For LuMo6S8 (R-3), the biaxial strain in the (0001) plane is sought at which the volume per atom equals 18.07 Å³ to within 0.06 Å³. The runs are done with PET-OMat-S in UPET. Runs are available only at -1.2, 0, +1.2 and +2.4 %.

Starting at 0 % gives a value of 17.91 Å³.

So far the value was too low. The next setting, +1.2 %, lies on the side indicated by the fact that stretching a crystal usually gives it more volume. Its result was 18.21 Å³.

Between the adjacent settings 0 % and +1.2 %, the result passes the target of 18.07 Å³. Both values miss the tolerance. The best available is +1.2 %, giving 18.21 Å³. Interpolating linearly, the target would be reached at about +0.6 %.